On the choice of strain along [010] under uniaxial stress that gives Ti2Pt2SiGe (Pmn2_1) a desired density

The question here is at which strain along [010] under uniaxial stress the density of Ti2Pt2SiGe (Pmn2_1) reaches 10.664 g/cm³, within 0.004 g/cm³, and calculations with r2SCAN in VASP are used to answer it. The calculations, however, can be carried out only at the settings -1, -0.5, 0, +0.5 and +1 %, and the answer must therefore be sought among these values.

Starting at 0 %, one obtains 10.685 g/cm³. It is known that stretching a crystal usually lowers its density. With the current value too high, this fixes the side on which the search must continue, and the run with +1 % returned 10.641 g/cm³. A straight line through the last two runs reaches the target at about +0.48 %. The nearest available setting is +0.5 %, which gives 10.664 g/cm³. With this value inside the tolerance, the search comes to an end.

For reference, the table below lists every run discussed so far, arranged in the sequence in which each was made.

| strain (%) | density (g/cm³) |
|---|---|
| 0 | 10.685 |
| 1 | 10.641 |
| 0.5 | 10.664 |